**Which value of the biaxial strain in the (0001) plane gives W3MoSe6S2 (P3m1) the wanted volume per atom**

We sought the biaxial strain in the (0001) plane at which the volume per atom of W3MoSe6S2 (P3m1) reaches 18.95 Å³, within 0.03 Å³. The volume per atom was calculated with CHGNet 0.3.0+D3(BJ) in the chgnet package. Only -1.6, -0.8, 0, +0.8 and +1.6 % are available as settings for the runs.

A first calculation at 0 % yields 19.35 Å³.

It is known that stretching a crystal usually gives it more volume. The result so far was too high, so the next setting was −0.8 %. This gave 19.16 Å³.

A straight line through the last two runs points to about −1.68 %. The run at −1.6 %, the nearest setting, gives 18.97 Å³.

This lies within the tolerance, which ends the search after three runs.